Finding the strain along [001] under uniaxial stress that gives Cu2OF2 (I4_1/amd) a chosen uniaxial stress

At which strain along [001] under uniaxial stress does the uniaxial stress of Cu2OF2 (I4_1/amd) reach 1.1 GPa, within 0.2 GPa? Calculations with PBEsol in GPAW answer this. Results can be obtained at -2.4, -1.2, +1.2 and +2.4 % only.

The search begins at -1.2 %, which gives -0.4 GPa. So far the value is too low. It is known that more stretching needs more tensile stress. This points to +1.2 % as the next setting. The result is 0.8 GPa. The last step went the right way, but not far enough. The next run goes further, to +2.4 %. It gives 1.6 GPa. The target 1.1 GPa is bracketed by two neighbouring settings, +1.2 % and +2.4 %. Both results lie outside the tolerance. So no setting is found. The closest is +1.2 %, which gives 0.8 GPa. Linear interpolation suggests about +1.6 %.

The table lists each run described above, in order.

```
strain (%)	uniaxial stress (GPa)
-1.2	-0.4
1.2	0.8
2.4	1.6
```